**Locating the biaxial strain in the (0001) plane that yields a desired strain normal to the plane for Na2BiSbO6 (R3)**

We determine the biaxial strain in the (0001) plane at which Na2BiSbO6 (R3) attains a strain normal to the plane of 0.358 % to within 0.070 %, using r2SCAN in VASP. Runs can be carried out only at -1, -0.5, +0.5 and +1 %, with no intermediate settings.

The search begins at +0.5 %, with a result of -0.353 %.

-0.5 % is chosen next because the value is too low and a crystal that is stretched in a plane usually gets thinner across it. This run gives 0.332 %. The search is complete after two runs, since this value matches the target within the tolerance.